We set out to find which of 11 crystals that contain tungsten has a maximum zone-centre phonon frequency without LO shift of 371 cm⁻¹, within 20 cm⁻¹, calculating the maximum zone-centre phonon frequency without LO shift with PBEsol in VASP for one candidate at a time. Earlier calculations have already given the volume per atom for every candidate, and these values are collected in the following table.

```
candidate,structure,volume per atom (Å³)
HfAlW,P-6m2,17.286
AlIr2W,P4/mmm,14.063
TaW3,Cu3Au type,16.538
ZnWO4,P2/c,10.965
W2Mo,Fmmm,15.609
Ba2SrWO6,R-3,15.603
VWSi2Ge2,P4/mmm,13.763
WMo,Cmmm,15.539
FeW2B2,Immm,10.134
TiCuW,P4/nmm,14.335
Cu5W,P6_322,12.211
```

Since earlier work on crystals that contain tungsten found that a larger volume per atom usually accompanies a lower maximum zone-centre phonon frequency without LO shift, the candidates were chosen with this in mind.

A first calculation, for TaW3, yielded a maximum zone-centre phonon frequency without LO shift of 197 cm⁻¹.

As that fell short of the target, WMo followed, a crystal with a smaller volume per atom (15.539 Å³), and it gave 252 cm⁻¹.

A straight line through the last two results puts the target at a volume per atom of about 13.378 Å³. Of the remaining candidates, VWSi2Ge2 comes nearest with 13.763 Å³, and it gave 388 cm⁻¹.

That matches the target of 371 cm⁻¹, and the search was complete.